At which biaxial strain in the (100) plane does the volume per atom of Ga2InN3 (Cm) reach 12.95 Å³, within 0.03 Å³? Calculations with SevenNet-0 in SevenNet 0.13.0 are used to find it. Runs are possible at -2, -1, 0, +1 and +2 % only.

Run 1, at 0 %: 13.09 Å³. Value too high. The correction follows from the fact that stretching a crystal usually gives it more volume, so -2 % is run next and gives 12.81 Å³. A straight line through the last two runs reaches the target at about -1.0 %. The nearest available setting is -1 %, which gives 12.95 Å³. This is within the tolerance, and the search ends after three runs.